The question for Mn3Sn (P6_3/mmc) is at which pressure its lattice parameter c reaches 4.2075 Å, within 0.0020 Å. We answer it with PBEsol calculations in the unnamed code. We cannot choose the setting freely, because runs are possible only at 0, 2, 4 and 6 GPa.

A first calculation at 4 GPa yields 4.2204 Å.

Our current result is too high. We know from physics that pressure usually shortens the lattice parameters. This points to 6 GPa as the next setting, and the calculation gives 4.2066 Å.

This result is close enough to the target of 4.2075 Å, and the search stops after two runs.